### Screen of crystals of space group P1 by transverse speed of sound

The target is a transverse speed of sound of 2.909 km/s, with a tolerance of 0.200 km/s, among 13 crystals of space group P1. Each candidate is calculated in turn with PET-MAD-S 1.6+D3(BJ) in UPET. The table below lists the volume per atom of each candidate, taken from earlier calculations.

| candidate | volume per atom (Å³) |
|---|---|
| Al2Cu2TeSeS2 | 20.822 |
| AlGa3In2As3P3 | 22.891 |
| Zn2Cd4Te5S | 30.373 |
| Al2Ga3InN6 | 11.557 |
| Al4GaInN6 | 11.229 |
| TaNbP2 | 15.582 |
| Ga6In6Sb9AsP2 | 29.204 |
| V4AlGaBi2O16 | 11.300 |
| Al3GaB2N6 | 8.728 |
| ScAl3B2N6 | 9.062 |
| Rb4B4Se5S7 | 23.907 |
| TaNb2VO10 | 13.346 |
| Al4Cu4TeSe3S4 | 20.197 |

For crystals of space group P1, earlier results suggest that the transverse speed of sound is mostly lower where the volume per atom is larger. Candidates are chosen with this in mind.

The search begins with Zn2Cd4Te5S, which gives 1.722 km/s. Since the value is below the target, a candidate with a smaller volume per atom is chosen: Rb4B4Se5S7, at 23.907 Å³. Its result is 1.710 km/s. Contrary to the rule of thumb, Rb4B4Se5S7 took the value further from the target. Clearly volume per atom does not decide everything, and the search continues. With the result too low, Al4Cu4TeSe3S4 follows, having a smaller volume per atom of 20.197 Å³. It gives 2.640 km/s. With the result too low, TaNb2VO10 follows, having a smaller volume per atom of 13.346 Å³. It gives 3.086 km/s. Here the search is complete. This is the crystal that matches 2.909 km/s.